So for Cs2AgBiBr6 (Fm-3m), we're looking for the pressure where the band gap comes out at 1.805 eV, within 0.020 eV. The runs are HSE06, done in VASP. The choices are 0, 2, 4 and 6 GPa. Those are the only settings we can run.

We start at 2 GPa. That gives 2.058 eV. That's too high. One run doesn't tell us which way to go. So we try 6 GPa next. It gives 1.819 eV. That is inside the tolerance. We end the search after two runs.